## Selecting from crystals that contain iron by net spin moment per atom

Which of 14 crystals that contain iron has a net spin moment per atom of 0.355 μB, to within 0.050 μB? Each candidate is calculated in turn with LDA in GPAW. For reference, the table below lists the density of states near the Fermi level of every candidate from previous calculations.

| candidate | DOS within 0.2 eV of the Fermi level (states/eV per atom) |
|---|---|
| FeGe2Te2Se (P3m1) | 0.88 |
| Fe3Pd (Cu3Au type) | 1.73 |
| FeCoNi4Pt2 (Pmmm) | 1.29 |
| Ti2MnAl2FePd2 (P-4m2) | 0.59 |
| La2AlFeO6 (P4/mmm) | 0.25 |
| FeNi3 (Cu3Au type) | 0.78 |
| SrZrFe2O6 (P4/mmm) | 0.55 |
| FeNi3Pt4 (P-4m2) | 1.26 |
| FeIr2Sn (Heusler) | 1.46 |
| MnFeCoSi (F-43m) | 0.95 |
| FeRh (CsCl type) | 1.30 |
| VFeO4 (Cmmm) | 0.72 |
| MnAlFe2 (Heusler) | 0.73 |
| LiFeS2 (P-3m1) | 0.87 |

Among crystals that contain iron, a higher density of states near the Fermi level has mostly gone with a larger net spin moment per atom in earlier results. The search uses this to pick the next candidate.

Starting with FeIr2Sn, the result is 0.883 μB. The value is above the target. The next candidate has a lower density of states near the Fermi level: MnFeCoSi, at 0.95 states/eV per atom, which gives 0.915 μB. The result for MnFeCoSi moved away from the target, against the rule of thumb, so the density of states near the Fermi level is not all that counts. As the result is too high, the search moves to a lower density of states near the Fermi level, choosing SrZrFe2O6 (0.55 states/eV per atom). This gives 0.324 μB. This is the crystal that matches 0.355 μB, so the search finishes here.